### Target volume per atom of Al2AsP (P3m1): scan over biaxial strain in the (0001) plane

We searched for the biaxial strain in the (0001) plane that brought the volume per atom of Al2AsP (P3m1) to 21.5 Å³, within 0.1 Å³, using r2SCAN+D3(BJ) calculations in GPAW. Runs could be carried out only at 0, +1.2, +2.4 and +3.6 %.

A first run was made at +1.2 %. It gave 21.9 Å³. So far the value had been too high. It is established that stretching a crystal usually gives it more volume, so 0 % was chosen for the next run, and it gave 21.5 Å³. This met the requirement, and no further runs were made.